Crystals that contain tin: screening by effective electron mass

Among 11 crystals that contain tin, one is sought whose effective electron mass equals 0.214 mₑ to within 0.010 mₑ. Candidates are calculated in turn with LDA, using SIESTA 5.4.2. Structural relaxation preceded these calculations and was carried out with rVV10.

The table below gives, for each candidate, the band gap obtained in earlier calculations.

| candidate | structure | band gap (eV) |
|---|---|---|
| CdSn5S6 | Pm | 0.55 |
| GeSnBr4 | P4/nmm | 1.31 |
| GeSnSb4S8 | R-3m | 0.36 |
| ZnGeSn2O4 | P4/nmm | 0.68 |
| SrSnBr4 | P4/nmm | 2.28 |
| BaSnBr4 | P4/nmm | 2.37 |
| Sn2SeS | Amm2 | 0.40 |
| SnPbBr4 | P4/nmm | 1.00 |
| SnO | Cmce | 1.27 |
| CdSn5O6 | Pm | 0.87 |
| NbSn2BiO6 | Pmm2 | 1.50 |

Among crystals that contain tin, a larger band gap has generally gone together with a larger effective electron mass in earlier results, and the search makes use of this.

The first candidate is SnPbBr4, for which the effective electron mass comes out as 0.336 mₑ.

Since the value is too high, GeSnSb4S8 is calculated next, its band gap (0.36 eV) being smaller. The result is 0.220 mₑ.

The search thus ends with this crystal, whose value matches the target of 0.214 mₑ within the tolerance.